We determine the biaxial strain in the (001) plane at which Ga2HgSe4 (I-4) has a band gap of 2.466 eV. The tolerance is 0.004 eV. Calculations use PBE0@PBE as implemented in GPAW. The crystal structures were relaxed beforehand with r2SCAN. Calculations are available only at -2, -1, 0, +1 and +2 %.

At 0 %, the first calculation yields 2.447 eV. This is below the target. We probe a second setting, -2 %, to find the trend. The result is 2.474 eV.

A linear estimate places the target near -1.4 %. The closest available setting is -1 %. The run gives 2.465 eV. The target, 2.466 eV, is thus met within the tolerance. In total the search took three runs.

The following table records each run in the sequence in which it was carried out.

| strain (%) | band gap (eV) |
|---|---|
| 0 | 2.447 |
| -2 | 2.474 |
| -1 | 2.465 |